**What share of Si replaced by Ti gives SiO2 (rutile) the refractive index we are after**

To find the share of Si replaced by Ti at which SiO2 (rutile) has a refractive index of 2.83 (within 0.05), I did a series of PBE runs with VASP. The calculations can only be run at 0, 25, 50, 75 and 100 %.

Starting at 50 %, I obtained 2.43. Since the result is below the target and one run says nothing about the direction, I ran a second calculation at 75 %, which came to 2.64. Going by a straight line through the two most recent runs, the target should lie near 98 %. I used the nearest available setting, 100 %, which gave 2.81. That falls within the tolerance, so no further runs were needed.

In case it's useful, here is the full set of runs, in the order they were done.

\begin{tabular}{lr}
\hline
share replaced (\%) & long-wavelength refractive index \\
\hline
50 & 2.43 \\
75 & 2.64 \\
100 & 2.81 \\
\hline
\end{tabular}